**Finding the pressure that gives Pt2Si (I4/mmm) a chosen density**

The task here is to find the pressure that brings the density of Pt2Si (I4/mmm) to 15.62 g/cm³, with a tolerance of 0.03 g/cm³. The answer comes from calculations with PBEsol using the unnamed code. Calculations are available only at the following settings: 0, 2, 4, 6 and 8 GPa.

We start at 0 GPa and obtain 15.14 g/cm³. The value so far is too low. Since pressure raises the density, the next setting should lie on the side this indicates, so we try 2 GPa. It gives 15.27 g/cm³. A straight line through the last two runs reaches the target at about 7.4 GPa. The nearest available setting is 8 GPa, which gives 15.64 g/cm³. That is close enough to 15.62 g/cm³, and the search stops after three runs.